Which of the crystals of space group P-3m1 that contain sulfur has the net spin moment per atom we want?

Among 11 crystals of space group P-3m1 that contain sulfur, the aim is one with a net spin moment per atom of 2.0 μB, give or take 0.1 μB. The net spin moment per atom is calculated with PBEsol in VASP 6.6.1 for one candidate after another.

Previous calculations supply the density of states near the Fermi level for all of the candidates, collected here.

```
candidate  DOS within 0.2 eV of the Fermi level (states/eV per atom)
Ba2VGeS6                                                       0.360
CaMn2S3                                                        0.411
Ba2VSiS6                                                       0.368
Sr2VSnS6                                                       0.350
MnCoS2                                                         0.560
Ba2VCrS6                                                       0.378
Ba2TiMoS6                                                      0.443
Pr2SO2                                                         2.509
NaVS2                                                          1.056
Eu3SO2                                                         1.418
Sm2TeS2                                                        3.066
```

Previous results offer a hint for crystals of space group P-3m1 that contain sulfur: where the density of states near the Fermi level is higher, the net spin moment per atom is mostly larger too. Starting with NaVS2, the calculation gives 0.5 μB. Below the target, then. Next in line is Pr2SO2, chosen for its higher density of states near the Fermi level of 2.509 states/eV per atom, and it gives 0.8 μB. To bring the value up, a crystal with a higher density of states near the Fermi level is chosen: Sm2TeS2, at 3.066 states/eV per atom. It gives 2.0 μB. This crystal fits, and the search ends here.